At which biaxial strain in its plane does NaNbCl6 (single layer) have an ionisation energy of 7.580 eV, within 0.009 eV? This is determined with PBEsol calculations in GPAW. Permitted settings for the runs are -3, -1.5, 0, +1.5 and +3 %. Intermediate values are not available.

At 0 %, the result is 7.606 eV. Above target, direction unknown. Next run at -3 %: 7.505 eV. The runs at -3 % and 0 % bracket the target. At -1.5 %, between them, the result is 7.562 eV. Look at -1.5 % and 0 %. No other setting lies between them. The target of 7.580 eV falls between their results. But both results miss the tolerance. So the search ends with -1.5 % as the closest, at 7.562 eV. Drawing a straight line between the two results gives about -0.9 %.